### Choosing the share of S replaced by Cl for a set distance to the site's neighbours in Al2HgS4 (P-42m)

Wanted is the share of S replaced by Cl at which the distance to the site's neighbours of Al2HgS4 (P-42m) comes to 2.750 Å, give or take 0.020 Å. The answer comes from calculations with PBE in the unnamed code. Runs are possible only at 0, 6.25, 12.5 and 25 %.

A first calculation at 12.5 % yields 2.697 Å. The value is below the target. With one point the direction is unknown. A second run at 25 % gives 2.752 Å. This is within the tolerance. The search ends.